Which of these 8 crystals that contain lanthanum has an effective electron mass of 0.527 mₑ, within 0.030 mₑ? I calculated the effective electron mass one candidate at a time with rSCAN in VASP. The crystal structures were relaxed with PBEsol beforehand. Here is the minimum direct gap for each candidate, taken from earlier calculations.

\begin{tabular}{lrr}
\hline
candidate & structure & minimum direct gap (eV) \\
\hline
LaYAl2O6 & Fm-3m & 3.64 \\
La5YO9 & R3 & 4.41 \\
LaYSc2O6 & I-42m & 3.75 \\
La5LuO9 & R3 & 4.40 \\
LaYAl2O6 & I-42m & 4.21 \\
LaAlO3 & cubic perovskite & 4.15 \\
La5ScO9 & R3 & 4.34 \\
La5AlO9 & R3 & 4.38 \\
\hline
\end{tabular}

Among crystals that contain lanthanum, a larger minimum direct gap has mostly gone with a larger effective electron mass in earlier results, so the search uses that as a guide.

Candidate 1 is LaYSc2O6, with an effective electron mass of 0.953 mₑ. The result is above the target, so the next candidate should have a smaller minimum direct gap. LaYAl2O6 (Fm-3m) has 3.64 eV and comes out at 0.508 mₑ. This result fits, so this crystal is the answer and the search ends.